Matching a target band gap in AlGaInP3 (Imm2) by varying the biaxial strain in the (001) plane

The task is set for AlGaInP3 (Imm2). At which biaxial strain in the (001) plane does its band gap come to 1.42 eV, within 0.01 eV? Calculations with PBEsol in Quantum ESPRESSO are used to answer this. Available settings: 0, +1, +2 and +3 %. No other settings can be run.

At +1 %, a first value of 1.37 eV is obtained.
This is too low. From one run, the direction is not known. So a second run is made at 0 %. It gives 1.42 eV.
This is within the tolerance, and the search ends.